r2SCAN calculations in VASP are used to find at which biaxial strain in the (100) plane the volume per atom of ZrHfGe2O8 (P2) equals 12.195 Å³, within 0.010 Å³. The accessible settings are limited to -1, -0.5, 0, +0.5 and +1 %, and no intermediate values can be run.

A first run at -0.5 % yields 12.137 Å³.

Because stretching a crystal usually gives it more volume, a value that is too low indicates which side to search next. The choice is 0 %, giving 12.188 Å³.

That result lies within the tolerance, so the search stops here after two runs.